The question is which of 12 crystals that contain sulfur has a minimum direct gap of 2.160 eV, within 0.080 eV. It is answered by calculating the minimum direct gap of the candidates one by one, with HSE06 in the unnamed code. For the relaxation of the crystal structures, which was done before these calculations, PBE had been used.

The table below gives the known mean atomic mass of all candidates.

```
candidate,structure,mean atomic mass (u)
Cu2ZnSnS4,I-42m,54.9
Ag2GeS3,Cc,64.1
CdCu2SnS4,I-42m,60.8
Na3LiFe4S8,P1,34.7
Pb2SO5,C2/m,65.8
TiZnCu2S4,I-4,46.1
Mg7HgSe2S6,Cm,45.1
Zn4Hg4SeS7,P3m1,85.5
Pb3Se2S,Immm,135.3
AlGaIn2S6,P-6m2,51.9
ScInTeS2,Imm2,70.3
CdPbS2,I4/mcm,95.9
```

Among crystals that contain sulfur, a higher mean atomic mass has mostly been found together with a smaller minimum direct gap in earlier results. The search is guided by this rule.

1. First, Mg7HgSe2S6 is calculated, and a value of 2.838 eV is found.
2. A higher mean atomic mass should bring the value down, so CdCu2SnS4 is chosen, with 60.8 u. Its result is 0.938 eV.
3. From the last two results, a straight line suggests a mean atomic mass of about 50.7 u. The candidate closest to this is AlGaIn2S6, with 51.9 u, and a value of 1.117 eV is found.
4. The value is too low. The next candidate is therefore TiZnCu2S4, whose mean atomic mass of 46.1 u is lower, and 2.163 eV is found for it.

Since the result is close enough to the target, 2.160 eV, this crystal is taken as the answer.